Calculations with PBE, performed in VASP, are used to determine the biaxial strain in the (100) plane at which the volume per atom of Nb4AsP3 (Cm) equals 16.62 Å³ to within 0.03 Å³. Calculations are available only at the following settings: -0.8, 0, +0.8 and +1.6 %.

Starting at +1.6 %, one obtains 16.68 Å³. So far the value is too high. It is known that stretching a crystal usually gives it more volume. The search therefore moves to 0 %, and the result is 16.39 Å³. Between 0 % and +1.6 % the target must be crossed. The next calculation is accordingly placed at +0.8 % and gives 16.53 Å³. The settings +0.8 % and +1.6 % are neighbours, and the target of 16.62 Å³ lies between their results, but neither result is within the tolerance. The closer of the two is +1.6 %, with 16.68 Å³. A linear interpolation between them reaches the target at about +1.28 %.

The runs described above are listed below in the order in which they were carried out.

```
strain (%),volume per atom (Å³)
1.6,16.68
0,16.39
0.8,16.53
```